At what strain along [110] under uniaxial stress does the volume per atom of AlP (zinc blende) reach 21.55 Å³, within 0.02 Å³? This is determined by calculations with PBE in SIESTA 5.4.2. Runs may be made at 0, +1.2, +2.4 and +3.6 %. No other settings are possible.

Starting at 0 %, the result is 21.17 Å³. The value obtained is too low. Physically, stretching a crystal usually gives it more volume. The search accordingly proceeds to +1.2 %, with a result of 21.30 Å³.

A straight line through the last two runs reaches the target at about +3.5 %. The nearest setting available is +3.6 %, which gives 21.54 Å³. This is within the tolerance, and the search ends here.